### Finding the biaxial strain in the (0001) plane for a target minimum direct gap in YSc3InN5 (R3m)

The task is to find the biaxial strain in the (0001) plane that gives YSc3InN5 (R3m) a minimum direct gap of 1.406 eV. The result may differ from the target by 0.010 eV. Each run uses PBEsol in Quantum ESPRESSO 7.5. Calculations are available only at 0, +1.2, +2.4 and +3.6 %.

We begin with a run at 0 %. This gives 1.220 eV. The first run was made at a setting at one end of the range, and its value was too low, so only settings on one side remain. The next run therefore uses +2.4 %, which gives 1.380 eV. The value moved toward the target without reaching it. The search continues in the same direction at +3.6 %. It yields 1.413 eV. The result lies within the tolerance. The search took three runs in total. By interpolation, the setting for exactly 1.406 eV is about +3.35 %.